We want to find, among 14 crystals that contain arsenic, a crystal whose bulk modulus is 69.0 GPa, allowing 1.0 GPa. The bulk modulus is calculated for one candidate after another with PBE+D4 in CP2K.

For each candidate the mean nearest-neighbour distance is known from earlier calculations, and the values are as follows.

```
candidate           mean nearest-neighbour distance (Å)
AlInSbAs (Pmm2)                                  2.5880
AlBBiAs (P3m1)                                   2.2606
Al3AsP2 (I-4m2)                                  2.3833
InAs (zinc blende)                               2.6563
In2AsP (R3m)                                     2.5849
In3AsP2 (Imm2)                                   2.5725
As2Te3 (C2/m)                                    2.7627
In3SbAsP (Cm)                                    2.6240
AlGa2As2N (I-4m2)                                2.2526
AlGaSbAs (R3m)                                   2.5153
AlIn2AsP2 (P3m1)                                 2.4957
In5As4P (R3m)                                    2.6239
In4SbAsP2 (P-4m2)                                2.6244
Al3SbAs2 (I-4m2)                                 2.5049
```

Among crystals that contain arsenic, a larger mean nearest-neighbour distance has mostly gone with a lower bulk modulus in earlier results. We use this to decide which candidate to try.

The search begins with In4SbAsP2, whose bulk modulus turns out to be 55.1 GPa. That is too low, so we turn to a crystal with a smaller mean nearest-neighbour distance: AlIn2AsP2, whose mean nearest-neighbour distance is 2.4957 Å. It gives 67.1 GPa. We are below the target, so we move to a smaller mean nearest-neighbour distance and take Al3AsP2 (2.3833 Å). The result is 83.0 GPa. Here the search comes to an end, and without a result. What the computations and the guiding rule tell us is that the mean nearest-neighbour distance of the wanted crystal lies between 2.3833 Å and 2.4957 Å. None of the candidates still untried sits in that range. For reference, the closest we got was 67.1 GPa, for AlIn2AsP2, across three runs in total.